The question is which pressure brings the mean nearest-neighbour distance of Rb3SbBr6 (Fm-3m) to 3.0401 Å, within 0.0090 Å. Calculations with PBEsol in ABINIT answer it. Runs are possible only at 0, 1.5, 3 and 6 GPa.

The search starts at 0 GPa. The result is 3.0996 Å. So far the result is too high. Since pressure usually brings the atoms closer together, the next setting is 1.5 GPa. It gave 3.0353 Å. This is within the tolerance. The search ends. Exactly 3.0401 Å corresponds to about 1.39 GPa, by interpolation between runs.